Which of 10 crystals of three elements has an effective hole mass of 0.97 mₑ, within 0.08 mₑ? We calculated the effective hole mass with r2SCAN in GPAW 26.7.0, one candidate at a time. Earlier calculations give the band gap of every candidate. These values are listed below.

```
candidate                  band gap (eV)
Si7SnC8 (P3m1)                     1.263
Zn2SeS (R3m)                       2.041
In2TeS2 (I4_1md)                   1.971
Si9GeSn2 (Fmm2)                    0.371
Ga3BAs4 (P-43m)                    0.815
Ge3SnO7 (C2)                       1.705
PbZrO3 (Amm2)                      3.076
TlGeI3 (cubic perovskite)          0.340
HfTi3O8 (Pmmm)                     2.208
TiGeO4 (Cmmm)                      1.682
```

We guided the choice by a trend seen in earlier results for crystals of three elements. Those with a larger band gap mostly show a larger effective hole mass.

The first candidate is TiGeO4. Its effective hole mass is 1.67 mₑ. To lower the result, we chose Ga3BAs4, whose band gap is smaller (0.815 eV). This gives 0.17 mₑ. The linear estimate for the band gap is 1.277 eV. Among those left, Si7SnC8 is closest, at 1.263 eV. Its value is 0.60 mₑ. The search ended without a match. From the results so far and the search rule, the wanted crystal should have a band gap between 1.263 eV and 1.682 eV. None of the untried candidates lies in this range. The closest result was that of Si7SnC8, with 0.60 mₑ.